Among 8 crystals of space group P3m1 that contain phosphorus, the one with a band gap of 2.97 eV, within 0.09 eV, is sought. The band gap is calculated with PBE0 in PySCF for one candidate at a time. The geometries are those obtained from an earlier relaxation with PBE.

For all candidates, the mean atomic mass is available in advance, as listed below.

| candidate | mean atomic mass (u) |
|---|---|
| In3SbAsP | 95 |
| ScInPN | 51 |
| GaInAsP | 73 |
| Ga3SbAsP | 73 |
| GaAlP2 | 40 |
| CdGePN | 58 |
| Al3SbAsP | 51 |
| YGaP2 | 55 |

Earlier results for crystals of space group P3m1 that contain phosphorus show that those with a higher mean atomic mass mostly have a smaller band gap. This is used to guide the choice of candidates.

1. The calculation of Ga3SbAsP is carried out first and gives 0.00 eV.
2. This result is below the target, so a crystal with a lower mean atomic mass is taken next: ScInPN, whose mean atomic mass is 51 u. It gives 2.19 eV.
3. Drawing a straight line through the last two points, the target should sit near a mean atomic mass of 43 u. GaAlP2 is nearest among those left, with 40 u, and comes out at 2.92 eV.

This crystal is therefore accepted as the one looked for, and the search is concluded.